## Tuning the density of Sn4PbS5 (I4/mmm) by strain along [001] under uniaxial stress

This entry seeks the strain along [001] under uniaxial stress at which Sn4PbS5 (I4/mmm) has a density of 5.77 g/cm³. A deviation of 0.01 g/cm³ is accepted. The runs use PBEsol in VASP 6.6.1. Only the settings -2, -1, 0, +1 and +2 % are available for runs.

A first calculation at -1 % yields 5.86 g/cm³.

The value so far is too high. It is known that stretching a crystal usually lowers its density. The next setting is chosen on the side this points to. That setting is 0 %. It gives 5.82 g/cm³.

A linear estimate from the last two runs puts the target near +1.3 %. The run is made at +1 %, the closest setting. The result is 5.77 g/cm³.

The target is met at +1 %. The value there is 5.77 g/cm³. The search used three runs.